Here, 11 crystals that contain titanium are candidates. One of them should have a maximum instantaneous d-shell moment of 1.64 μB, within 0.01 μB. The candidates are calculated one by one with PBEsol+DMFT, using w2dynamics. Relaxation of the structures was done beforehand, with r2SCAN. DMFT describes the paramagnet at 600 K. Earlier calculations give the following values of maximum lasting d-shell moment for the candidates.

```
candidate  structure  max. lasting moment of a d shell (μB)
TiTa         WC type                                  0.189
TiTaRu2      Heusler                                  0.113
HfTiO           P2/c                                  0.057
Ti2N2O        Cmc2_1                                  0.051
TiCuW         P4/nmm                                  0.083
Ti2W3N5        P-6m2                                  0.039
HfTiS2          Imm2                                  0.084
TiGe2         P6_222                                  0.116
Ti3CN2          Immm                                  0.087
CaTiO3           R-3                                  0.000
TiNbAlC        P-3m1                                  0.078
```

The choice is guided by earlier results for crystals that contain titanium. In these, a larger maximum lasting d-shell moment mostly went with a larger maximum instantaneous d-shell moment. First, Ti3CN2 is calculated. The result is 1.45 μB. This is too low. So a crystal with a larger maximum lasting d-shell moment is taken next: TiGe2, with 0.116 μB. It gives 1.64 μB. With this crystal, the search is complete after two runs.